## Searching crystals of space group Pm that contain germanium for a chosen lattice parameter b

Which of 12 crystals of space group Pm that contain germanium has a lattice parameter b of 3.333 Å, within 0.030 Å? The lattice parameter b is calculated for one candidate at a time with vdW-DF-cx in SIESTA.

Below, the candidates are listed together with their mean atomic mass, which is known beforehand.

```
candidate	mean atomic mass (u)
ZrHf3Si3Ge	98
PdPt3Si2Ge2	112
TiPt3Si3Ge	99
ZrTa3Si3Ge	99
Hf3TaSi3Ge	109
Ni2IrSi2Ge	73
TiPd3Si3Ge	66
TiNi3Si3Ge	48
Pt3IrSi2Ge2	122
NiPdIr2Ge4	105
Ni2PtSi2Ge	74
CoPt3Si2Ge2	106
```

For crystals of space group Pm that contain germanium, earlier results give a useful rule: when the mean atomic mass is higher, the lattice parameter b is mostly larger too. The choice below follows this rule.

1. First, PdPt3Si2Ge2 is calculated. The result is a lattice parameter b of 3.600 Å.
2. To lower the result, we choose a lower mean atomic mass. The candidate ZrHf3Si3Ge (98 u) gives 3.762 Å.
3. For ZrHf3Si3Ge, the value went the wrong way, contrary to the rule of thumb. This shows that the mean atomic mass is not the only factor. We continue. To lower the result, we choose a lower mean atomic mass. The candidate TiPd3Si3Ge (66 u) gives 3.113 Å.
4. Linear estimate: a mean atomic mass of about 77 u. Nearest candidate left: Ni2PtSi2Ge, with 74 u. Result: 3.348 Å.

The result lies within the tolerance around the target, which makes this crystal the answer to the search.